I search 9 crystals that contain scandium for a bulk modulus of 150 GPa ± 3 GPa, calculating one candidate after another with MACE-MPA-0 in MACE 0.3.16.

Known mean nearest-neighbour distances from earlier calculations, one per candidate:

```
candidate	structure	mean nearest-neighbour distance (Å)
YSc4N5	C2/m	2.25
ScAl2InN4	Pm	1.96
ScGaInSb3	I4mm	2.88
YScIn2N4	R-3m	2.35
MgSc4ZnO8	F-43m	2.07
KScHf2O6	Amm2	2.10
ScSn3N4	Pm-3m	2.41
YScAl2O6	P-3m1	1.94
ScHf3Al2Ga2	C2/m	2.95
```

I rely on a trend from earlier results for crystals that contain scandium: those whose mean nearest-neighbour distance is larger mostly have a bulk modulus that is lower.

The first candidate is ScGaInSb3, and its bulk modulus comes out as 45 GPa. Too low. I pick YScAl2O6, with a smaller mean nearest-neighbour distance of 1.94 Å, and get 174 GPa. Drawing a straight line through the last two points, I expect the target at a mean nearest-neighbour distance of roughly 2.11 Å. I pick KScHf2O6 (2.10 Å) and get 133 GPa. A linear estimate places the target at about 2.03 Å in mean nearest-neighbour distance. Among the remaining crystals, MgSc4ZnO8 (2.07 Å) is nearest. Its result is 149 GPa. This crystal meets the target, which ends the search after four runs.